The aim is to find the biaxial strain in the (110) plane at which Ba2HfTiO6 (P4/mmm) attains a mean nearest-neighbour distance of 2.1382 Å, to within 0.0030 Å. Calculations with PBEsol in Quantum ESPRESSO provide the answer. We restrict the runs to -3.6, -2.4, -1.2 and 0 %, and no intermediate settings are computed.

Starting at −3.6 %, we find 2.1218 Å. The search now has a value that is too low. Because stretching a crystal usually moves its atoms apart, it turns to −2.4 %, and this run produces 2.1396 Å. This is within the tolerance of the target value, so the search ends.